To find the share of Cl replaced by Br at which TiCl4 (P2/c) has a density of 2.526 g/cm³ (within 0.080 g/cm³), calculations were run with PET-MAD-S 1.6+D3(BJ) using UPET. Calculations exist at 0, 37.5, 50, 75 and 100 %. Settings in between were not run.

The first run, at 37.5 %, gives 3.179 g/cm³.

This is too high. With one run it is not yet clear which way to go, so a second run is made at 0 %. It gives 2.543 g/cm³. Since this falls within the tolerance, the search is complete.